This search looks for the biaxial strain in its plane that brings the maximum zone-centre phonon frequency without LO shift of NiO2 (single layer) to 640 cm⁻¹, within 2 cm⁻¹, using PET-MAD-S 1.6 in UPET. We can run at -1.5, 0, +1.5 and +3 %, nothing in between.

Starting at 0 %: 660 cm⁻¹. Too high. With one point the direction is unknown, so the next run is at +3 %, giving 639 cm⁻¹. The search ends with this run, as the result lies within the tolerance. Exactly 640 cm⁻¹ would need about +2.86 %, interpolated between the runs.